Using VASP and PBEsol, a series of runs was performed on LaTaCd2N4 (I-4m2) to locate the pressure at which its volume per atom equals 13.557 Å³ within 0.050 Å³. Results can be obtained at 0, 3, 6 and 12 GPa, but not at intermediate or further settings.

The search begins at 0 GPa, where the result is 13.979 Å³.

So far the value is too high. It is known that pressure lowers the volume per atom. The search therefore continues with 3 GPa, and the result is 13.708 Å³.

From a linear estimate based on the last two runs, about 4.7 GPa is expected to give the target. The calculation is therefore run at 6 GPa and returns 13.461 Å³.

Neither 3 GPa nor 6 GPa, the two neighbouring settings whose results enclose 13.557 Å³, comes within the tolerance. The nearer result belongs to 6 GPa and amounts to 13.461 Å³. A linear estimate between the two points gives about 4.8 GPa for the target.